The question is which of 10 crystals of space group Pmmm that contain tungsten has a Fermi velocity of 6.5 ×10⁵ m/s, within 0.2 ×10⁵ m/s. It is answered by calculating the Fermi velocity of the candidates one by one, with PBE in GPAW.

The volume per atom of each candidate is known from earlier calculations and is listed in the following table.

```
candidate	volume per atom (Å³)
TiTaW2	16.59
NiIrW2	14.34
HfNi2W	14.56
NiPtW2	14.57
TiAl2W	15.70
CoNiW2	13.28
TaW2Mo	16.46
NbW2Mo	16.40
TaNbW2	16.96
HfRu2W	16.12
```

For crystals of space group Pmmm that contain tungsten, the volume per atom and the Fermi velocity have mostly risen together in earlier results: a larger volume per atom went with a higher Fermi velocity. The next candidate is chosen on this basis.

1. The search is started with NiPtW2. Its Fermi velocity comes out as 3.6 ×10⁵ m/s.
2. A larger volume per atom should bring the value up, so TiTaW2 is chosen, with 16.59 Å³. Its result is 4.5 ×10⁵ m/s.
3. This result is too low, so a crystal with a larger volume per atom is chosen next: TaNbW2, whose volume per atom is 16.96 Å³. It gives 6.5 ×10⁵ m/s.

This result lies within the tolerance, and the search among the crystals is stopped here after three runs.